Finding the share of Fe replaced by Co that gives TiFe (CsCl type) a target net spin moment per atom

We run VASP with PBE at several values of the share of Fe replaced by Co until the net spin moment per atom of TiFe (CsCl type) lies within 0.020 μB of 0.443 μB. We restrict the calculations to the settings 25, 50, 75 and 100 %, since the setup admits no others.

We start at 25 % and obtain 0.106 μB.
The first run uses the outermost setting and returns a value that is too low, so every remaining candidate lies on one side of it. The next run uses 75 % and gives 0.335 μB.
Drawing a straight line through the last two results, we expect the target at about 99 %. The run at 100 %, the nearest setting, yields 0.429 μB.
The value falls within the tolerance. We stop the search.

The following table records each run in the sequence in which it takes place.

| share replaced (%) | net moment per atom (μB) |
|---|---|
| 25 | 0.106 |
| 75 | 0.335 |
| 100 | 0.429 |